We want the volume per atom of NbN (WC type) to be 10.910 Å³, within 0.010 Å³, and vary the strain along [0001] under uniaxial stress to get there. The calculations use WC in SIESTA 5.4.2. Only the following settings can be run: -1, 0, +1 and +2 %.

The first run, at 0 %, gives 10.774 Å³. Current value: too low. Because stretching a crystal usually gives it more volume, the search moves toward +1 %. Result: 10.842 Å³. A straight line through the last two runs reaches the target at about +2.0 %. The nearest available setting is +2 %, which gives 10.909 Å³. That is close enough to the target 10.910 Å³, and the search ends after three runs.